The task is to find the biaxial strain in the (0001) plane that brings the minimum direct gap of SiGe (P3m1) to 2.159 eV, within 0.030 eV. Each run is an r2SCAN0 calculation in VASP. Before these calculations, all structures had been relaxed with PBEsol. Runs are available only at -0.75, 0, +0.75 and +1.5 %.

The first run, at 0 %, gives 2.567 eV. Too high so far. We cannot yet tell which way to move. The second run, at +0.75 %, yields 2.365 eV. Draw a straight line through the last two results. It meets the target near +1.51 %. We run the nearest setting, +1.5 %, and get 2.145 eV. This meets the target within the tolerance. The search took three runs.